# Screening crystals of space group F-43m by formation energy

The question: which of 17 crystals of space group F-43m has a formation energy of -2.748 eV/atom, within 0.080 eV/atom? We calculate the formation energy with PBEsol in VASP 6.6.1, one candidate at a time. For each candidate we already know the mean atomic mass, shown in the table below.

| candidate | mean atomic mass (u) |
|---|---|
| LiCdAuSn | 108.8 |
| CdAu2Sn | 156.3 |
| ScHfFe4 | 74.5 |
| LiMgRhSn | 63.2 |
| Na2HgSn | 91.3 |
| CoNiCuRu | 70.6 |
| Mn4ZnCuO8 | 34.0 |
| ScZrIr4 | 150.8 |
| GaAlAs2 | 61.6 |
| EuCdCuPd | 108.6 |
| Si5PbN8 | 32.8 |
| Al2AsP | 40.0 |
| LiLu4AlS8 | 70.7 |
| MgAl4CoO8 | 22.8 |
| LaCeCu4 | 88.9 |
| BaCoWSnO6 | 59.5 |
| Rb8GeSnS8 | 62.9 |

The choice is guided by earlier results for crystals of space group F-43m, in which those with a higher mean atomic mass mostly have a higher formation energy. The first candidate, CoNiCuRu, comes out at 0.307 eV/atom. That is too high, so next we take a crystal with a lower mean atomic mass: MgAl4CoO8, whose mean atomic mass is 22.8 u. It gives -2.771 eV/atom. So this is the crystal we wanted, and the search ends here.